Finding a target density among crystals of space group Pmmm

The task: among 9 crystals of space group Pmmm, find one with a density of 18.158 g/cm³, within 0.200 g/cm³. Each candidate is calculated in turn with PW91 in Quantum ESPRESSO.

Known beforehand is the mean atomic mass of each candidate:

| candidate | mean atomic mass (u) |
|---|---|
| CuPt3 | 162 |
| TiTaSi2 | 71 |
| TiMoSi2 | 50 |
| TiVSi2 | 39 |
| Ti3VSi4 | 38 |
| Ta3Al5 | 85 |
| Ti3WSi4 | 55 |
| TiNbSi2 | 49 |
| Ti3TaSi4 | 55 |

Earlier results for crystals of space group Pmmm show a trend. Those with a higher mean atomic mass mostly have a higher density. This guides the choice. The first candidate is TiNbSi2. Its density comes out at 5.322 g/cm³. The value is below the target. Next is CuPt3, with a higher mean atomic mass of 162 u. It gives 18.160 g/cm³. The search ends with CuPt3. Its value of 18.160 g/cm³ lies within the tolerance. Total: two runs.